We sought the share of Ge replaced by Si at which the density of Ge (diamond) reaches 5.00 g/cm³ within 0.10 g/cm³, using PBE calculations in VASP 6.6.1. Calculations are available only at the following settings: 0, 37.5, 62.5, 87.5 and 100 %.

An initial calculation at 62.5 % yields 3.46 g/cm³. As the result lies below the target and a single run does not indicate which way to proceed, we tried 0 %, which gives 5.06 g/cm³. This lies within the tolerance of the target value, and the search therefore stops here.